Our aim is to find the biaxial strain in the (001) plane at which CoNi4Si10 (C2/m) has an in-plane stress of 1.141 GPa, within 0.200 GPa. To this end we carry out a series of PBE calculations in CP2K. Here the choice is limited: a run can be performed at -1, -0.5, +0.5 and +1 %, and at no other setting.

The first run, at -0.5 %, gives -1.041 GPa. So far the result is too low. Physics tells us that more stretching needs more tensile stress, and following that hint we move to +1 %, where the value comes out at 2.078 GPa.

A straight line through the last two runs reaches the target at about +0.55 %. The nearest available setting is +0.5 %, which gives 1.022 GPa. This meets the target of 1.141 GPa within the tolerance, which brings the search to an end.

For reference, the runs discussed above are gathered in the following table in the order in which they were made.

| strain (%) | in-plane stress (GPa) |
|---|---|
| -0.5 | -1.041 |
| 1 | 2.078 |
| 0.5 | 1.022 |